### Searching crystals with the wurtzite structure for a wanted value of lattice parameter c

The exercise asked which of 10 crystals with the wurtzite structure had a lattice parameter c of 6.81 Å, within 0.06 Å. The lattice parameter c was calculated with MACE-MPA-0 in MACE, one candidate at a time. Before any runs were made, the mean atomic mass of every candidate was available, and the table listed it.

```
candidate,mean atomic mass (u)
NbN,53.46
WP,107.41
CuSe,71.26
MgS,28.18
SiC,20.05
CdSe,95.69
CdO,64.20
BeTe,68.31
PdO,61.21
InAs,94.87
```

For crystals with the wurtzite structure, earlier results indicated that a higher mean atomic mass mostly went with a larger lattice parameter c. We used this to choose among the candidates.

A first run was made for WP, giving 8.19 Å. Being too high, the result led to the choice of PdO, a crystal with a lower mean atomic mass of 61.21 u, which yielded 6.85 Å. The value was close enough to 6.81 Å, and the search stopped with this crystal.